At which pressure does the mean nearest-neighbour distance of Na2SeO (P-6m2) reach 2.2734 Å, within 0.0060 Å? Calculations with PBE in GPAW answer this. Runs could be performed at 0, 2.5, 5 and 10 GPa and at no other settings.

At 0 GPa, the first run yields 2.3902 Å. Here the value was too high, and pressure usually brings the atoms closer together. The next setting chosen on that basis was 2.5 GPa, giving 2.3469 Å. Drawing a straight line through the last two results puts the target near 6.7 GPa, so the next run is at 5 GPa, the closest setting available. It gives 2.3156 Å. On a straight line through the two latest results, the target falls at about 8.4 GPa, and the run at 10 GPa, the nearest available setting, gives 2.2696 Å. The result falls within the tolerance, which concluded the search.